How the biaxial strain in the (0001) plane can bring NaInSe2 (R-3m) to a wanted band gap

At which biaxial strain in the (0001) plane does the band gap of NaInSe2 (R-3m) come to 0.89 eV, within 0.01 eV? This question is answered here with PBE+D3(BJ)+SOC calculations in SIESTA 5.4.2. Before these calculations, the structures of the crystals had been relaxed with a different method, PBEsol. Only the settings -3.6, -2.4, -1.2 and 0 % were available for the runs.

At 0 %, the first calculation gives 1.13 eV. Run one used an end setting and came out too high. That leaves settings on one side only. Next is -1.2 %, which gives 1.06 eV. From a linear estimate based on the last two runs, the target should be reached at about -4.1 %. Running at the nearest available setting, -3.6 %, gives 0.89 eV. This value is sufficiently close to the target, and so no further runs were needed.